The question was which of 14 crystals that contain tantalum had a maximum zone-centre phonon frequency without LO shift of 787.63 cm⁻¹, within 30.00 cm⁻¹. It was answered by PBE calculations in the unnamed plane-wave code, one candidate after another. Earlier calculations had already given the volume per atom for every candidate, as shown in the following table.

```json
[
  {"candidate": "TaW (Cmmm)", "volume per atom (Å³)": 17.024},
  {"candidate": "K2TaBiO6 (P4/mmm)", "volume per atom (Å³)": 14.146},
  {"candidate": "TaWSe8 (P422)", "volume per atom (Å³)": 23.046},
  {"candidate": "Ta3Au (Pm-3n)", "volume per atom (Å³)": 17.975},
  {"candidate": "Ta3NbO8 (P4/mmm)", "volume per atom (Å³)": 10.474},
  {"candidate": "YTaO4 (P2/c)", "volume per atom (Å³)": 12.576},
  {"candidate": "TaIrO4 (Cmmm)", "volume per atom (Å³)": 11.528},
  {"candidate": "Ba2NaTa3O10 (P4/mmm)", "volume per atom (Å³)": 15.529},
  {"candidate": "CsLiTa2O6 (Fm-3m)", "volume per atom (Å³)": 13.339},
  {"candidate": "TaSi5C6 (P3m1)", "volume per atom (Å³)": 11.143},
  {"candidate": "TaAgS3 (R3c)", "volume per atom (Å³)": 20.666},
  {"candidate": "Ca2TaTlO6 (P4/mmm)", "volume per atom (Å³)": 14.459},
  {"candidate": "TaNb2Sb3 (Cm)", "volume per atom (Å³)": 21.442},
  {"candidate": "TaIr3 (Cu3Au type)", "volume per atom (Å³)": 15.093}
]
```

Candidates were chosen using a trend seen in earlier results for crystals that contain tantalum, where a larger volume per atom mostly came with a lower maximum zone-centre phonon frequency without LO shift.

1. First, K2TaBiO6 was calculated, giving 654.37 cm⁻¹.
2. Being too low, this pointed to a crystal with a smaller volume per atom. The choice was YTaO4, with 12.576 Å³, and it gave 785.95 cm⁻¹.

The search ended here, since this crystal was the one being looked for.